**Screening crystals of four elements by refractive index**

The task is to find, among 8 crystals of four elements, a crystal with a refractive index of 2.12, to within 0.02. Each candidate is calculated separately with PBEsol in VASP 6.6.1.

Earlier calculations provide a useful starting point. The table lists the band gap of every candidate.

```
candidate   structure  band gap (eV)
Sr2ScTaO6       Fm-3m           3.12
Cs2CdSe2O6       R-3m           3.74
ScAl2Ag3O6       C2/m           1.68
Mg2ZnC3N6        C2/m           2.86
GaInCdS4         P222           1.49
K4Li4Se3S        I4mm           2.69
CsCdAs3O6          R3           2.49
YTaGe2O8        I-4m2           3.65
```

Among crystals of four elements, a larger band gap has mostly gone with a lower refractive index in earlier results. This helps us decide which candidate to try.

We begin with Sr2ScTaO6. Its refractive index comes out as 2.18.

The value is above the target. We therefore choose YTaGe2O8, which has a larger band gap of 3.65 eV, and obtain 2.13.

This is within the tolerance of the target, so this crystal is the one we were looking for.